The question is which of 14 crystals that contain aluminium has a minimum optical phonon frequency of 31.81 cm⁻¹, within 4.00 cm⁻¹. We calculate the minimum optical phonon frequency with PET-OMat-S in UPET 0.3.1, one candidate at a time.

For each candidate, the bulk modulus is known from previous calculations, as listed below.

```
candidate     structure  bulk modulus (GPa)
YMnAl            P4/nmm                  63
Al5InP6            P3m1                  77
AlGa6P4N3           R3m                  93
AlIn3Bi2Sb2          Cm                  35
Al4Ga4AsN7           Pm                 150
ScAl2BiO6            R3                 159
AlNiPt             P3m1                 172
CaYAl8             Cmmm                  62
ScAlIn2N4            Pm                 136
Sc4AlN5            R-3m                 199
CaAl2SiPb          P3m1                  46
YAlIn2N4             Cm                 126
Al4In4Sb5As3       Pmm2                  47
GaAlSb2            P2/m                  43
```

Earlier results for crystals that contain aluminium show that those with a higher bulk modulus mostly have a higher minimum optical phonon frequency. We use this to guide the choice of candidates.

A first run for ScAl2BiO6 yields 132.85 cm⁻¹.

The result is above the target, which points to a crystal with a lower bulk modulus. Next is AlIn3Bi2Sb2 (35 GPa), giving 19.25 cm⁻¹.

The last two results define a straight line that reaches the target at a bulk modulus of about 49 GPa. Among those left, Al4In4Sb5As3 is closest (47 GPa), and its result is 30.03 cm⁻¹.

This crystal meets the target within the tolerance, so no further candidates were needed after three runs.